### Finding the right pressure for a target volume per atom of ZrSO (P-4m2)

Using LDA in CP2K, we search for the pressure that gives ZrSO (P-4m2) a volume per atom of 14.4 Å³, within a tolerance of 0.2 Å³. Calculations can be done at 0, 5, 10 and 15 GPa and at no other settings.

At 0 GPa, the first result is 18.0 Å³. We are too high at the moment. Recall that pressure lowers the volume per atom. Following that, we try 5 GPa next, which gives 16.4 Å³. Going by a straight line through the two latest runs, the target sits at about 11.2 GPa. We run at 10 GPa and obtain 14.9 Å³. The direction was right, but we are not there yet. At 15 GPa, further on, we get 14.4 Å³. That is within the tolerance, so the search ends here after four runs.